Finding the pressure that gives GaSbTe2Se (R3m) the wanted volume per atom

We look for the pressure that gives GaSbTe2Se (R3m) a volume per atom of 28.133 Å³, within 0.100 Å³. Each run is a rev-vdW-DF2 calculation in VASP 6.6.1. Pick the setting from this list: 0, 1, 2 and 4 GPa. Other values cannot be run.

The first run is at 2 GPa. It gives 26.692 Å³.

The current value is too low. Because pressure lowers the volume per atom, the next setting is 0 GPa. This run gives 28.115 Å³. That meets the target of 28.133 Å³. No more runs are needed.